# A survey of crystals that contain silicon for a chosen minimum direct gap

Out of 8 crystals that contain silicon, we look for a crystal whose minimum direct gap comes to 2.2 eV, allowing 0.1 eV. Its minimum direct gap is computed candidate by candidate with optB86b-vdW in VASP 6.6.1. It should be kept in mind that the geometries come from a prior relaxation with LDA.

The following table gives the known mean atomic mass of each candidate.

| candidate | mean atomic mass (u) |
|---|---|
| Ru4Si3Ge (R3) | 70.15 |
| ZrSi5N8 (I-4) | 24.55 |
| Si14GeSn (P-42m) | 36.53 |
| SiGe2SnO8 (Cmm2) | 35.00 |
| Os4Si3Ge (R3) | 114.73 |
| HfSiGe2O8 (Cmm2) | 39.99 |
| SiO2 (P4_12_12) | 20.03 |
| ZrSiGe2O8 (Cmm2) | 32.71 |

Among crystals that contain silicon, a higher mean atomic mass has mostly gone together with a smaller minimum direct gap in earlier results, and the search uses this to decide which candidate to try.

We start with Si14GeSn, for which the calculation gives 0.3 eV. Since the value lies below the target, we turn to a crystal with a lower mean atomic mass, namely SiO2 with 20.03 u, and obtain 5.7 eV. A straight line through the last two results puts the target at a mean atomic mass of about 30.72 u. Of the candidates left, ZrSiGe2O8 comes nearest, at 32.71 u, and it gives 2.6 eV. If the last two results are joined by a straight line, the target falls at a mean atomic mass of about 34.35 u. The nearest candidate still available is SiGe2SnO8, at 35.00 u, with a result of 2.2 eV. With that, the search is over, since this crystal matches the target within the tolerance after four runs.